### Minimum direct gap across crystals of three elements

Among 8 crystals of three elements, I searched for one with a minimum direct gap of 1.645 eV, within 0.100 eV. The calculations used HISS in the unnamed plane-wave code, one candidate per run. I took structures that had already been relaxed with r2SCAN.

For all candidates, the mean atomic mass is known beforehand:

| candidate | mean atomic mass (u) |
|---|---|
| ZnCdO2 (P3m1) | 52.45 |
| ZrIn2F6 (C2/m) | 48.32 |
| LiTaO3 (R3c) | 47.18 |
| Al3InSb4 (Amm2) | 85.35 |
| LiGaS2 (I-42d) | 35.20 |
| Ca2SF2 (P-3m1) | 30.04 |
| ZnCdTe2 (P3m1) | 108.25 |
| AlCuS2 (I-42d) | 38.66 |

For crystals of three elements, earlier results link the two properties in opposite directions. Those with a higher mean atomic mass mostly have a smaller minimum direct gap. I picked candidates on that basis. I started with Ca2SF2, which gives 5.269 eV. Too high, so I picked Al3InSb4, whose mean atomic mass is higher at 85.35 u. Its result is 1.703 eV. This is the one. The search among the crystals stops here.